This section finds the biaxial strain in the (110) plane at which C (diamond) has a density of 3.38 g/cm³, within 0.01 g/cm³. The runs use r2SCAN in GPAW. The calculations cover only the settings 0, +1, +2 and +3 %.

The search starts at 0 %. This gives 3.53 g/cm³. So far the value is too high. It is known that stretching a crystal usually lowers its density. The search therefore moves to +1 %, which gives 3.47 g/cm³. The result moved the right way, not far enough. The search goes on to +3 %, which gives 3.34 g/cm³. A straight line through the last two runs reaches the target at about +2.4 %. The nearest setting available is +2 %. It gives 3.40 g/cm³. The search ends without a match. +2 % and +3 % are adjacent settings, and their results bracket 3.38 g/cm³. Neither is close enough. +2 % comes closest, at 3.40 g/cm³. Between the two, a straight line crosses 3.38 g/cm³ at about +2.3 %.